This search asks at which pressure ZnAlGaSe4 (I-4) reaches a density of 4.87 g/cm³, within 0.01 g/cm³. VASP 6.6.1 with PBEsol supplies the values. The available runs use 0, 0.5, 1 and 2 GPa, and nothing lies in between.

The first run, at 0 GPa, gives 4.81 g/cm³. So far the value is too low. We know that pressure raises the density. This points to 1 GPa as the next setting, and it yields 4.92 g/cm³. Drawing a straight line through the last two results, we expect the target at about 0.55 GPa. The closest setting we can use is 0.5 GPa, which yields 4.87 g/cm³. The result falls within the tolerance, which completes the search.